We want to find the pressure at which La3YAl4O12 (Im-3m) has a minimum direct gap of 3.37 eV, give or take 0.01 eV. To get there we run PBEsol calculations in VASP 6.6.1. The settings we can run are 0, 3, 6 and 12 GPa, and those are the only ones available to us.

We begin at 0 GPa, which gives 3.32 eV.

Since the first run sat at one end of the range and its value was already too low, there is only one direction left to go. So we move to 6 GPa, which gives 3.37 eV.

This is close enough to 3.37 eV, and we can stop after two runs.